For GaBAs2 (P-4m2), I need the biaxial strain in the (001) plane that brings the band gap to 0.376 eV, within 0.030 eV. The runs use LDA in Elk. The geometries come from an earlier PBEsol relaxation. I have no settings other than -2, 0, +1 and +2 % to work with.

I begin with +2 % and get 0.517 eV.

I started at one end of the available settings and the value was too high. Every remaining setting lies on one side. With 0 % the value is 0.236 eV.

A straight line through the last two runs reaches the target at about +1.0 %. The nearest setting available is +1 %, which gives 0.378 eV.

This result is within the tolerance, so no further runs are needed.